For SrAlGeH (P3m1), the share of Sr replaced by Pb is sought at which the lattice parameter a amounts to 4.2106 Å, with a tolerance of 0.0010 Å. Calculations with PBEsol in the unnamed code serve to find it. The settings open to calculation are restricted to 0, 33.3, 66.7 and 100 %.

The search is begun at 66.7 %, where 4.2155 Å is obtained.

The result lies above the target, and one run does not indicate the direction of change. A second run is therefore made at 33.3 %, giving 4.2206 Å.

A straight line through the last two runs reaches the target at about 99 %. The nearest available setting is 100 %, which gives 4.2106 Å.

With this result the target of 4.2106 Å is reached within the tolerance, and the search is ended.